Which biaxial strain in the (0001) plane gives ZnBeS2 (R3m) the mean nearest-neighbour distance we want

Take ZnBeS2 (R3m). Which biaxial strain in the (0001) plane gives it a mean nearest-neighbour distance of 2.1802 Å, to within 0.0010 Å? We'll find out by running PBE+U in Quantum ESPRESSO. We can't pick any setting we like. We can run at 0, +1, +2 and +3 %, and only there.

We start at +2 %. That gives 2.1860 Å.

The last value was too high. We know stretching a crystal usually moves its atoms apart. That tells us the side to search. +1 % is next, and it gives 2.1795 Å.

Close enough to 2.1802 Å. We can stop.